# Search for a target density of states near the Fermi level among crystals that contain barium

Among 14 crystals that contain barium, one with a density of states near the Fermi level of 0.247 states/eV per atom within 0.020 states/eV per atom is sought. Candidates are calculated one after another using LDA in GPAW. The geometries used here come from an earlier relaxation with PBEsol.

The following table gives the known mean atomic mass of every candidate.

| candidate | structure | mean atomic mass (u) |
|---|---|---|
| BaSi2 | P6/mmm | 64.50 |
| Ba2TiNbO6 | Fm-3m | 51.14 |
| BaFe2AsP | I4mm | 70.98 |
| Ba2ZrNbO6 | Fm-3m | 55.48 |
| Ba2CuI2Cl4 | I4/mmm | 81.53 |
| BaSrSi4 | P2/m | 56.22 |
| BaMgAsCl | P4/nmm | 68.00 |
| BaCdSn2 | Amm2 | 121.79 |
| BaCaSi4 | P2/m | 48.29 |
| BaAl2SnO6 | P4/mmm | 40.60 |
| BaHfZn2 | P4/mmm | 111.65 |
| BaCo2As2 | I4/mmm | 81.01 |
| Ba2TiNbO6 | P4/mmm | 51.14 |
| Ba2RuO4 | I4/mmm | 62.82 |

The choice of candidates rests on a trend seen in earlier results for crystals that contain barium, where a higher mean atomic mass mostly comes with a higher density of states near the Fermi level.

Calculated first, BaAl2SnO6 has a density of states near the Fermi level of 0.207 states/eV per atom. Since the result is too low, BaCaSi4 is chosen next for its higher mean atomic mass (48.29 u). Its calculation yields 0.229 states/eV per atom. This crystal thus meets the target of 0.247 states/eV per atom within the tolerance and ends the search after two runs.